We want the pressure at which TaVO5 (Pm) has a band gap of 0.737 eV, with a tolerance of 0.005 eV. Each run is a PBE calculation in GPAW. Only the following settings can be used in a run: 0, 1.5, 3, 4.5 and 6 GPa.

Starting at 1.5 GPa, the calculation gives 0.723 eV. Too low. A single run does not say which way to change the setting, so the next run is at 0 GPa. It gives 0.716 eV. A straight line through the last two runs reaches the target at about 4.5 GPa. The nearest available setting is 4.5 GPa, and it gives 0.778 eV. The target lies between the results at 1.5 GPa and 4.5 GPa. So the next run is at 3 GPa, which lies between them. It gives 0.735 eV. The result meets the target of 0.737 eV within the tolerance. The search stops here. Exactly 0.737 eV would lie at about 3.07 GPa, by interpolation between the runs.